## In-plane stress of SiGeN2O (P2_1) as a function of biaxial strain in the (100) plane

The task is to determine the biaxial strain in the (100) plane that brings the in-plane stress of SiGeN2O (P2_1) to -6.531 GPa, allowing a deviation of 0.700 GPa. Each run is a PBE calculation in VASP. Consider only -3, -1.5, +1.5 and +3 %, since runs at any other setting are not possible here.

The run at -1.5 % returns -3.471 GPa. The value so far is too high. Since more stretching needs more tensile stress, the next setting is -3 %. It gives -6.771 GPa. The result is within the tolerance of the target value, so no further run is needed. The search took two runs. The exact value -6.531 GPa corresponds, by interpolation between runs, to about -2.89 %.